## How the biaxial strain in the (001) plane must be set to reach the wanted density in FeNi6Pt (Fm-3m)

Problem: at which biaxial strain in the (001) plane does the density of FeNi6Pt (Fm-3m) reach 11.262 g/cm³, to within 0.010 g/cm³? This is answered by calculations with EAM in LAMMPS 22 Jul 2025. Only -1.5, -0.75, 0, +0.75 and +1.5 % may be used as settings for the runs.

Starting at +1.5 %, the calculation gives 11.223 g/cm³.

The value so far is too low. Since stretching a crystal usually lowers its density, the next setting to try is 0 %, which gives 11.309 g/cm³.

A straight line through the last two runs reaches the target at about +0.82 %. The nearest available setting is +0.75 %, which gives 11.262 g/cm³.

This is within the tolerance of the target, so the search ends here.